Finding a crystal with a target formation energy among crystals that contain zinc

The question is which of 15 crystals that contain zinc has a formation energy of −1.96 eV/atom, within 0.06 eV/atom. The formation energy was calculated for one candidate at a time, with rev-vdW-DF2 in VASP.

The table below gives the volume per atom of the candidates, taken from earlier calculations.

```
candidate          volume per atom (Å³)
Y2ZnS4 (spinel)                  23.419
MgZnCl4 (P-4m2)                  24.906
ZnSnPb2O4 (I4mm)                 18.825
HfZnPb2O5 (P3m1)                 15.941
ZnGeO2 (Pmma)                    15.532
ZnHgSe2 (R3m)                    26.436
ZnGa2SnO6 (P-6m2)                11.790
ZnPbS2 (R3m)                     26.245
ZnPb2F6 (Immm)                   15.184
Zn4Te3Se (P4mm)                  26.149
ZnIn2S4 (R3m)                    23.123
ZnSnTeSe (P-6m2)                 34.128
Zn5Sn3TeSe7 (Pm)                 27.642
ZnGa2SiO6 (P-6m2)                10.671
Mg2ZnCdO4 (P4mm)                 11.860
```

The choice of the next candidate is guided by earlier results for crystals that contain zinc, in which a larger volume per atom mostly coincided with a higher formation energy.

For the first candidate, ZnSnPb2O4, the formation energy comes out as −1.27 eV/atom.

Since the result is above the target, I chose a crystal with a smaller volume per atom, namely ZnGa2SnO6 (11.790 Å³), which gave −1.51 eV/atom.

The value is too high. Moving to a smaller volume per atom, the next candidate was ZnGa2SiO6, with 10.671 Å³, and it gave −1.93 eV/atom.

That matches the target of −1.96 eV/atom, so this crystal is the one looked for.